**Minimum direct gap of CdS (zinc blende) as a function of pressure**

Problem: find the pressure for which the minimum direct gap of CdS (zinc blende) equals 1.18 eV within a tolerance of 0.01 eV. Calculations use PBEsol in ABINIT. Consider only 0, 2, 4 and 8 GPa, since runs at any other setting are not possible here.

We begin at 0 GPa and obtain 0.99 eV. The first value is too low, and it was obtained at an end of the range. Only one direction is left. Setting 4 GPa gives 1.10 eV. A straight line through the last two runs reaches the target at about 6.9 GPa. The nearest available setting is 8 GPa, which gives 1.18 eV. This meets the target of 1.18 eV within the tolerance. The search ends after three runs.